Which of 12 crystals that contain selenium has a volume per atom of 24.7 Å³, within 0.4 Å³? We calculate the volume per atom for one candidate at a time, with LDA in CP2K 2026.2. The mean atomic mass of every candidate is already known. The table lists it.

```
candidate,structure,mean atomic mass (u)
Bi2Sb2Te3Se3,C2/m,128.12
MgHg3SeS3,Pm,100.15
Ge7TeSe6,C2/m,79.27
Hg2TeSe,P-4m2,151.94
Zn2TeSe,I-42d,84.33
Sn3PbSe4,Pm-3m,109.90
Hg6Te5Se,P3m1,160.04
AlInTeSe,Pm,87.09
MgCuAgSiSe4,I-4,67.46
YSbTeSe,R3m,104.31
Na4SeSO8,F222,23.64
Zr2Se3S,Cm,75.24
```

Among crystals that contain selenium, a higher mean atomic mass mostly goes with a larger volume per atom, as earlier results show. This guides our next pick. Candidate one is Zr2Se3S. The calculation gives 23.1 Å³. The result lies below the target. The next candidate needs a higher mean atomic mass. We take AlInTeSe (87.09 u) and get 28.9 Å³. A straight line through the last two results puts the target at a mean atomic mass of about 78.51 u. Ge7TeSe6 comes nearest among those left, with 79.27 u. It gives 21.6 Å³. Too low. Zn2TeSe has a higher mean atomic mass, 84.33 u. Its result is 24.5 Å³. This is within the tolerance of the target, and the search stops after four runs.